For TiN (rock salt), the share of Ti replaced by Zr that gives a lattice parameter a of 4.311 Å, within 0.020 Å, is sought here with PET-OMAD-S in UPET 0.3.1. Calculations can be carried out only at the following settings: 0, 25, 50, 75 and 100 %.

The search starts at 100 %, which gives 4.550 Å. With the first run at the end of the available range and its result too high, all remaining candidates lie on one side. 50 % is tried next and gives 4.400 Å.

The last two runs, joined by a straight line, put the target near 20 %. 25 % is the closest available setting and gives 4.312 Å. That result lies within the tolerance, so the search stops here after three runs.